### Picking a crystal from crystals that contain magnesium by its band gap

This page records a search among 9 crystals that contain magnesium for a band gap of 0.87 eV (tolerance 0.10 eV). Calculations were done one by one with PBE in GPAW 26.7.0.

The mean nearest-neighbour distance of each candidate is already known from earlier calculations, and I list it in the table below.

```
candidate,structure,mean nearest-neighbour distance (Å)
MgZr2ZnO6,R3,2.04
MgTiSe3,R-3,2.59
Mg2CuO3,Immm,2.12
MgPbSe2,P3m1,2.69
SrMg2FeH8,P-3m1,1.78
MgZnPI,P3m1,2.47
MgSiN2,I-42d,1.85
MgZnO2,P-4m2,1.99
MgTiO3,R3c,1.90
```

Earlier results for crystals that contain magnesium show that those with a larger mean nearest-neighbour distance mostly have a smaller band gap. I used this to guide the choice.

1. For MgTiO3, the first one I calculated, the band gap is 3.43 eV.
2. Too high. I moved to MgTiSe3, whose mean nearest-neighbour distance is larger at 2.59 Å, and got 0.34 eV.
3. From a linear estimate over the last two runs, the mean nearest-neighbour distance should be about 2.47 Å. The closest remaining candidate is MgZnPI at 2.47 Å, which gives 0.85 eV.

That matches the target of 0.87 eV within the tolerance, so this crystal is the one, found after three runs.